We seek the share of Tl replaced by K at which LiTlIBr (R3m) has a density of 4.3 g/cm³, to within 0.1 g/cm³. The density is calculated with PBEsol using VASP. Consider only 0, 33.3, 66.7 and 100 %, since runs at any other setting are not possible here.

A first calculation at 0 % gives 5.9 g/cm³. The first value is too high, and it was obtained at an end of the range. Only one direction is left. Setting 33.3 % gives 5.1 g/cm³. A linear estimate based on the last two runs gives about 67 %. At 66.7 %, the nearest available setting, the result is 4.3 g/cm³. This meets the target of 4.3 g/cm³ within the tolerance. The search ends after three runs.